r2SCAN+D3(BJ) calculations in VASP 6.6.1 are used to find the biaxial strain in the (001) plane at which WMoSe2S2 (Pm) has a band gap of 1.039 eV, to within 0.030 eV. Calculations can be done at -3, -1.5, 0, +1.5 and +3 % only.

Initial setting 0 % gives 0.988 eV.

This is too low, but one point gives no direction. Trying -1.5 %, which gives 1.055 eV.

This meets the target within the tolerance, and no further runs are needed.